Our task is to find, among 12 films that contain potassium, a crystal whose ionisation energy is 6.2 eV, within 0.2 eV. We use HSE06@PBE in GPAW and calculate one candidate after another. A different method, PBEsol, was used earlier to relax the crystal structures.

Here is the band gap for each candidate, as found in earlier calculations:

| candidate | crystal structure | film | band gap (eV) |
|---|---|---|---|
| K3Na2Cl5(010) | Immm | 12.1 Å | 6.2 |
| K2GeF6(10-10) | P-3m1 | 14.6 Å | 8.3 |
| K4NaCl5(010) | Immm | 9.2 Å | 6.2 |
| KSbF6(001) | Fm-3m | 13.6 Å | 7.7 |
| CsKPtC2(11-20) | – | 10 Å, Cs at the surface | 1.7 |
| CsKBr2(11-20) | P-3m1 | 7.1 Å | 4.9 |
| K2Tl3I5(110) | – | 15 Å, K at the surface | 2.4 |
| K3Ag2Bi5S10(11-20) | – | 10 Å, Ag at the surface | 1.4 |
| KBiS2(11-20) | R-3m | 12.3 Å | 2.5 |
| K2PtH4(100) | I4/mmm | 5.7 Å | 4.2 |
| K4C4S3N4O(010) | – | 13 Å, O at the surface | 5.3 |
| CsKCl2(110) | – | 9 Å, Cs at the surface | 5.1 |

To choose well, we use what earlier results show for films that contain potassium, namely that a larger band gap mostly comes with a higher ionisation energy.

For CsKPtC2(11-20), the first one we try, the ionisation energy is 2.6 eV. The value is below the target. We move to a larger band gap and pick CsKCl2(110), with 5.1 eV, which gives 5.8 eV. A linear estimate based on the last two results points to a band gap of about 5.5 eV. We pick K4C4S3N4O(010), whose band gap of 5.3 eV is nearest among the remaining crystals, and get 6.4 eV. This crystal matches the target of 6.2 eV, so we are done after three runs.